Search among films that contain copper for a given electron affinity

Candidates are 10 films that contain copper. Want electron affinity at 3.86 eV, within 0.06 eV. PBE in SIESTA, one at a time. Relaxation was done separately, with PBEsol. Known from earlier runs: the band gap of each candidate. See the table.

| candidate | crystal structure | film | band gap (eV) |
|---|---|---|---|
| CdCu2GeSe4(100) | I-42m | 14.3 Å | 0.6 |
| CuAsS(010) | Pnma | 5.6 Å | 1.0 |
| TiCdCu2S4(100) | I-42m | 13.6 Å | 0.6 |
| CuAgI2(11-20) | P3m1 | 6.5 Å | 2.1 |
| AlIn2Cu3O6(010) | C2/m | 9.5 Å | 0.4 |
| MgCuO2(100) | Pmn2_1 | 6.6 Å | 0.4 |
| InCu3O2(0001) | R-3m | 6.5 Å | 0.9 |
| Li3Cu2Br5(001) | – | 14 Å, Cu at the surface | 1.2 |
| InCuSe2(110) | I-42d | 4.1 Å | 1.5 |
| Cu2SnS3(010) | Cc | 17.1 Å | 0.2 |

Earlier results on films that contain copper: as the band gap rises, the electron affinity mostly falls. A larger band gap usually means a smaller electron affinity. This guides which candidate to try.

1. Started with CuAgI2(11-20). Got 3.20 eV.
2. Too low a result points to a smaller band gap, and InCuSe2(110), at 1.5 eV, is calculated next, yielding 3.86 eV.

This is the crystal we were looking for. The search ends.